Which of 13 point defects in crystals that contain lithium has a maximum gap near the Fermi level of 3.273 eV, within 0.100 eV? To answer this, we calculated the maximum gap near the Fermi level of the candidates one at a time, with PBEsol in VASP. Earlier calculations have already given the distance to the site's neighbours for every candidate, and these values are collected in the following table.

| candidate | crystal structure | defect | mean distance to neighbours (Å) |
|---|---|---|---|
| Li3NbO4 | I-43m | N-doped, cell of 32 atoms | 2.2769 |
| NaLiTaNbO6 | R3 | Mg-doped, cell of 40 atoms | 2.1586 |
| LiZnP | half-Heusler | 25% Ga | 2.5210 |
| Li3TaO4 | C2/c | P-doped, cell of 32 atoms | 2.3919 |
| NaLiGeTeO6 | R3 | Sn-doped, cell of 40 atoms | 2.0701 |
| BaSrLi2F6 | P4/mmm | 25% Cd | 2.4786 |
| Li4Zn4As3P | P-43m | In-doped, cell of 24 atoms | 2.6609 |
| LiBrO4 | – | Cl-doped, sheet, cell of 24 atoms | 1.4554 |
| LiF | wurtzite | Cl-doped, cell of 36 atoms | 2.2540 |
| LiNbZnO4 | P4_122 | Ta-doped, cell of 28 atoms | 2.0017 |
| Li3NbS4 | P-43m | Cu-doped, cell of 32 atoms | 2.3271 |
| LiAg3I4 | P-43m | Pd-doped, cell of 32 atoms | 2.6795 |
| LiIO3 | P6_3 | 5.56% N | 2.0936 |

The selection was guided by the trend seen earlier for point defects in crystals that contain lithium, in which a larger distance to the site's neighbours mostly comes with a smaller maximum gap near the Fermi level.

For In-doped Li4Zn4As3P, the first candidate, the maximum gap near the Fermi level turned out to be 0.552 eV. The result was too low. We therefore chose a candidate with a smaller distance to the site's neighbours, Sn-doped NaLiGeTeO6 with 2.0701 Å, and obtained 2.931 eV. Following a straight line through the previous two results, we looked for a distance to the site's neighbours near 1.9852 Å. The best match left was Ta-doped LiNbZnO4, with 2.0017 Å, and it gave 2.949 eV. That was lower than wanted, so the search continued with Cl-doped LiBrO4, which has a smaller distance to the site's neighbours at 1.4554 Å. Its result was 3.322 eV. With this result the sought crystal had been found, and no further candidates were examined.